### Finding a given band gap among crystals of space group I-4m2

Which of 13 crystals of space group I-4m2 has a band gap of 0.31 eV within 0.06 eV? Candidates calculated in turn with r2SCAN using the unnamed code.

Known values of volume per atom from previous calculations, per candidate:

```
candidate	volume per atom (Å³)
B3AsN2	8.17
Sc8H	22.68
GaP	20.24
Al3SbP2	23.22
AlB2N3	7.28
B3As2N	10.92
HgTe	27.99
InP	25.17
GaB2As3	16.43
GeSb2Te4	31.84
Nb3Au2H	15.47
Zn3SO2	13.99
InAs	28.52
```

For crystals of space group I-4m2, earlier results give a trend: where the volume per atom is larger, the band gap is mostly smaller. The choice of candidates follows this.

HgTe first. Result 0.00 eV.

Below target, so smaller volume per atom next: InP, volume per atom 25.17 Å³, gives 0.34 eV.

This is the crystal sought. Search closed.